Objective: find the share of Al replaced by In at which the mean nearest-neighbour distance of AlP (zinc blende) reaches 2.4676 Å, within 0.0100 Å. Method: PET-OMat-S calculations in UPET 0.3.1. Runs are available only at the following settings: 0, 25, 50, 75 and 100 %.

A first calculation at 0 % returns 2.3850 Å. The first run used an end setting of the range and the result was too low. Only settings on one side remain. The next run uses 50 %, which gives 2.4417 Å. A straight line through the last two runs reaches the target at about 73 %. The nearest available setting is 75 %, which gives 2.4683 Å. The result meets the target of 2.4676 Å within tolerance. The search ends after three runs.